## A target density among crystals that contain ruthenium

Which of the 11 crystals that contain ruthenium has a density of 12.21 g/cm³, within 0.20 g/cm³? We calculate the density of one candidate after another with r2SCAN in the unnamed plane-wave code.

The table below gives the mean atomic mass of each candidate, which is already known.

| candidate | mean atomic mass (u) |
|---|---|
| RhRu (R-3m) | 101.99 |
| NbRuSi (half-Heusler) | 74.02 |
| TaRu (P4/mmm) | 141.01 |
| Ru4C (Pm-3m) | 83.26 |
| Al6Pt5Ru (C2/m) | 103.20 |
| RuGe (Pnma) | 86.85 |
| ZrRu2Si2 (I4/mmm) | 69.91 |
| Sc2Cu3Ru3C2 (P-4m2) | 60.78 |
| AlAgPtRu (F-43m) | 107.75 |
| VRuN2 (P-6m2) | 45.01 |
| LuRuB4 (Pbam) | 53.21 |

For crystals that contain ruthenium, earlier results indicate that the mean atomic mass and the density mostly rise together, with a higher mean atomic mass going with a higher density. We let this guide the search.

The first candidate is VRuN2, whose density comes out at 8.15 g/cm³.

The result is too low, so we pick RuGe, which has a higher mean atomic mass of 86.85 u. Its calculation gives 9.81 g/cm³.

The value is too low. A higher mean atomic mass should help, so we take AlAgPtRu, whose mean atomic mass is 107.75 u, and obtain 12.08 g/cm³.

The search is thus finished after three runs, since this crystal is the one we set out to find.